SmAl3Co2 (P6/mmm): finding the right biaxial strain in the (0001) plane for a target volume per atom

So for SmAl3Co2 (P6/mmm), we're looking for the biaxial strain in the (0001) plane where the volume per atom comes out at 16.33 Å³, within 0.02 Å³. The runs are SevenNet-l3i5, done in SevenNet 0.13.0. The choices are 0, +0.5, +1 and +1.5 %. Those are the only settings we can run.

The first run is at 0 %, and it gives 16.13 Å³. The last value was too low. We know stretching a crystal usually gives it more volume. That tells us the side to search. +1 % is next, and it gives 16.33 Å³. This one is within the tolerance. So we are finished. It took two runs.